# Screening films that contain indium for a chosen surface energy

Calculations with PET-OMAD-S in UPET, one candidate at a time, are to find which of 13 films that contain indium has a surface energy of 0.77 J/m² within 0.05 J/m². Earlier calculations supply the mean nearest-neighbour distance of the candidates, which the table below collects.

| candidate | crystal structure | film | mean nearest-neighbour distance (Å) |
|---|---|---|---|
| LiInSe2(010) | Pna2_1 | 4.2 Å | 2.48 |
| GaIn2P3(010) | Imm2 | 12.1 Å | 2.43 |
| AlIn2P3(010) | Cc | 12.2 Å | 2.41 |
| Sc4InN5(100) | I4/m | 7.2 Å | 2.10 |
| In2SbAs(11-20) | R3m | 6.7 Å | 2.68 |
| InAgSn(010) | Amm2 | 6.9 Å | 2.87 |
| Sc3InN4(11-20) | R-3m | 8.1 Å | 2.14 |
| InAgS2(110) | I-42d | 8.2 Å | 2.43 |
| InCuAg2(100) | I-4m2 | 6.1 Å | 2.75 |
| In3SbP2(11-20) | P3m1 | 6.5 Å | 2.58 |
| GaInTeS(100) | Pmn2_1 | 4.1 Å | 2.57 |
| Ga2In3P5(100) | I-4m2 | 8.0 Å | 2.43 |
| Ga2InAs2P(100) | Imm2 | 6.1 Å | 2.41 |

Since earlier results for films that contain indium mostly pair a larger mean nearest-neighbour distance with a lower surface energy, the search is steered accordingly. For GaInTeS(100), the first candidate, the surface energy comes out as 0.18 J/m². This result is too low, so a crystal with a smaller mean nearest-neighbour distance is taken next: AlIn2P3(010), with a mean nearest-neighbour distance of 2.41 Å. It gives 0.83 J/m². Too high. Moving to a larger mean nearest-neighbour distance, the next candidate is GaIn2P3(010) (2.43 Å), which gives 0.74 J/m². The crystal sought is thus found, its value meeting the target of 0.77 J/m² within the tolerance.